In this exercise, the biaxial strain in the (010) plane is varied until the in-plane stress of Cu2Ir2W3Mo (Pm) lies within 2.0 GPa of -8.2 GPa. The in-plane stress is calculated with r2SCAN in VASP. The settings that can be run are -3, -1.5, +1.5 and +3 %, and nothing in between.

The search begins at -3 %, which gives -20.3 GPa.

So far the result is too low, and it is known that more stretching needs more tensile stress. The search therefore continues with -1.5 % and obtains -9.3 GPa. Since this is within the tolerance, no further runs are needed. In total the search took two runs.